This search goes through 13 crystals of two elements to find one with a density of 12.426 g/cm³, within 0.300 g/cm³. Candidates are calculated one by one with SevenNet-l3i5, using SevenNet.

The following table shows each candidate with its known mean atomic mass.

| candidate | mean atomic mass (u) |
|---|---|
| SiGe3 (P-4m2) | 61.5 |
| WN (P6_3mc) | 98.9 |
| MnAg3 (Cu3Au type) | 94.6 |
| Cu3Pt (Fm-3m) | 96.4 |
| Ni3Sn (I4/mmm) | 73.7 |
| GeSn (Pmm2) | 95.7 |
| AlN (P6_3/mmc) | 20.5 |
| MgBi2 (P6/mmm) | 147.4 |
| CoRu2 (P6_3/mmc) | 87.0 |
| NbIn (R-3m) | 103.9 |
| WP (WC type) | 107.4 |
| NbP (zinc blende) | 61.9 |
| NaAs (P4/mmm) | 49.0 |

To decide which candidate to try, we use what is known about crystals of two elements. Earlier results show that those with a higher mean atomic mass mostly have a higher density. The first calculation is for NbP and gives 4.791 g/cm³. The result is below the target. The next choice is a crystal with a higher mean atomic mass: WP, at 107.4 u. It gives 12.330 g/cm³. WP meets the target with 12.330 g/cm³. The search took two runs.